## Search over strain along [010] under uniaxial stress for a wanted density of CrPdO2 (C2/m)

Calculations with LDA in the unnamed plane-wave code determine the strain along [010] under uniaxial stress that brings the density of CrPdO2 (C2/m) to 7.76 g/cm³ within 0.01 g/cm³. Runs are possible only at -3, -1.5, 0, +1.5 and +3 %.

At 0 %: 7.64 g/cm³. The result is too low, and stretching a crystal usually lowers its density. The search therefore continues with −1.5 %, giving 7.70 g/cm³.

By a straight line through the last two runs, the target lies at about −3.0 %. Run at −3 %, the nearest available: 7.76 g/cm³. That matches 7.76 g/cm³ within tolerance, and the search stops here, after three runs.